## Target formation energy of GeSn (I-4m2) by varying the share of Ge replaced by Si

At which share of Ge replaced by Si does the formation energy of GeSn (I-4m2) reach 0.146 eV/atom, within 0.004 eV/atom? Calculations with PBEsol in VASP 6.6.1 answer this. We can run at 0, 33.3, 66.7 and 100 % and at no other setting.

The run at 0 % comes first and gives 0.065 eV/atom. Since the first run was already at an end of the range and came out too low, all remaining settings lie on one side. 66.7 % is next and gives 0.131 eV/atom. Continuing in the same direction to 100 % gives 0.147 eV/atom, since the last step was not enough. That matches 0.146 eV/atom within tolerance, so the search stops here, after three runs. Interpolation between the runs gives about 97.9 % for exactly 0.146 eV/atom.